To locate the pressure that brings the volume per atom of TiWO5 (I4mm) to 16.490 Å³ (tolerance 0.200 Å³), we carried out a series of PBE calculations with VASP. Calculations are available only at the following settings: 0, 5, 10 and 20 GPa.

At 0 GPa, the calculation gives 17.774 Å³. It is known that pressure lowers the volume per atom. As the value so far was too high, the search moved to 5 GPa, where the result was 17.105 Å³. A linear estimate from the last two results places the target near 9.6 GPa. At the closest available setting, 10 GPa, we obtain 16.461 Å³. The tolerance is thus satisfied, and the search terminates after three runs.